The density of TaNO (C2/m) as a function of share of Ta replaced by Nb: locating a target value

The aim here is to find the share of Ta replaced by Nb at which the density of TaNO (C2/m) comes to 5.89 g/cm³, within 0.20 g/cm³. Each step is a PBEsol calculation run in VASP 6.6.1. Since calculations could be done at 0, 25, 75 and 100 % only, the question must be answered among these values.

The first run, at 25 %, gives 7.80 g/cm³. The value is above the target. With only one point we cannot tell the direction, so we try 75 % as well, which gives 6.00 g/cm³. That settles it: 75 % gives 6.00 g/cm³, close enough to 5.89 g/cm³.